Crystals that contain oxygen with a given formation energy

The search seeks, among 10 crystals that contain oxygen, one with a formation energy of -1.5159 eV/atom to within 0.0600 eV/atom, calculating each candidate in turn with PBE+D4 in VASP 6.6.1.

Earlier calculations give the following volumes per atom for the candidates.

```
candidate      structure  volume per atom (Å³)
Na6Se2ClO8F        Fm-3m                  15.7
NaSr3SbO6           R-3c                  14.7
ZnO             wurtzite                  12.1
Na2Sr6BiSbO12        R-3                  15.1
BiClO             P4/nmm                  18.6
NaAuO               Cmme                  18.7
Li2MgO2            P-3m1                   8.6
MgH2O2             P-3m1                   8.0
AgAuO               Cmme                  17.5
Na6Te2ClO8F        Fm-3m                  17.4
```

The choice is guided by earlier results for crystals that contain oxygen, in which the formation energy is mostly higher where the volume per atom is larger.

The first candidate, Li2MgO2, gives a formation energy of -2.2642 eV/atom.

To raise the result, ZnO, with a larger volume per atom of 12.1 Å³, is calculated next: -1.5045 eV/atom.

The search ends here, as this crystal fulfils the requirement.